I wanted to know at which biaxial strain in the (0001) plane the volume per atom of Si11Sn (P3m1) would come to 20.558 Å³, within 0.040 Å³. This was worked out with PBEsol calculations in VASP 6.6.1. For this question, the available settings were -2.25, -1.5, -0.75 and 0 %, and each run used one of these values.

The first setting tried was 0 %, and the result was 21.045 Å³. At this point the value was too high. From physics, stretching a crystal usually gives it more volume. Following this, -0.75 % was run next and gave 20.790 Å³. A linear estimate based on the last two runs gave about -1.43 %. The run at the nearest available setting, -1.5 %, gave 20.543 Å³. This met the target of 20.558 Å³ within the tolerance, so the search was complete.